Which of 12 films that contain iron has a surface energy of 1.764 J/m², within 0.070 J/m²? The surface energy is calculated for one candidate at a time with PBEsol in GPAW 26.7.0. Earlier calculations provide the mean nearest-neighbour distance of every candidate. The table shows them.

```
candidate     crystal structure    film  mean nearest-neighbour distance (Å)
MnAl2Fe(110)             P4/mmm   6.1 Å                                 2.47
FePt(110)                P4/mmm   5.7 Å                                 2.63
FeCo(110)             CsCl type   9.9 Å                                 2.40
Fe2CoNi(110)             P4/mmm   6.1 Å                                 2.39
FeCoB(010)                 Ima2   5.0 Å                                 1.99
MnFeB2(010)              Pmc2_1  12.1 Å                                 1.94
FeMoSi2(001)               P2_1   4.7 Å                                 2.40
Ga3Fe(001)             P4_2/mnm  13.0 Å                                 2.38
FePd3(111)           Cu3Au type   6.6 Å                                 2.65
FeCo2Si(110)            Heusler   3.9 Å                                 2.36
FeB4(010)                  Pnnm  13.2 Å                                 1.74
FeGe2(101)               I4/mcm   7.5 Å                                 2.42
```

Earlier results for films that contain iron show that a larger mean nearest-neighbour distance mostly goes with a lower surface energy. This guides the choice among the candidates.

The first candidate is FePt(110). Its surface energy comes out at 2.533 J/m².

The value is too high. So the next pick is FePd3(111), whose mean nearest-neighbour distance is larger, at 2.65 Å. It gives 1.779 J/m².

Its value meets the target of 1.764 J/m². This is the crystal that was looked for.